Which of the point defects in crystals that contain antimony has the desired change in volume per atom?

Out of 10 point defects in crystals that contain antimony, we look for a crystal whose change in volume per atom comes to -1.094 %, allowing 0.100 %. Its change in volume per atom is computed candidate by candidate with r2SCAN in the unnamed code. The distance to the site's neighbours of every candidate is already known from earlier calculations, as the following table shows.

```
candidate    crystal structure                                                             defect  mean distance to neighbours (Å)
Ca3Au3Sb2P                 P-6                                                            8.33% S                             3.05
CoSbS                    P2_13                                         Cl-doped, cell of 48 atoms                             2.48
RbGaSbH                   P3m1                                         Bi-doped, cell of 36 atoms                             2.76
InCoCuSb                Pmn2_1                                                           12.5% As                             2.49
Al4Ga2Sb5As               P3m1                                         Mg-doped, cell of 48 atoms                             2.74
GaIn3Sb4                 I-42m                                          B-doped, cell of 32 atoms                             2.36
ZnSb2O4               P4_2/mbc                                          B-doped, cell of 28 atoms                             1.98
Ga4SnSb2Se               I-42m                                         As-doped, cell of 40 atoms                             2.49
Ga7Sb6As                   R3m                                                           5.56% Se                             2.62
Ga2InSbAs2                Imm2  Si-doped, −1% biaxial strain in the (001) plane, cell of 30 atoms                             2.46
```

Earlier results for point defects in crystals that contain antimony show that those with a larger distance to the site's neighbours mostly have a larger change in volume per atom as well. This trend guides the choice of which candidate to try next.

The first candidate is Mg-doped Al4Ga2Sb5As, and its change in volume per atom comes out as 0.464 %.

That result is too high, so a crystal with a smaller distance to the site's neighbours comes next: As-doped Ga4SnSb2Se, whose distance to the site's neighbours is 2.49 Å. It gives -1.161 %.

Because this result meets the target of -1.094 % within the tolerance, this crystal is the one the search was after.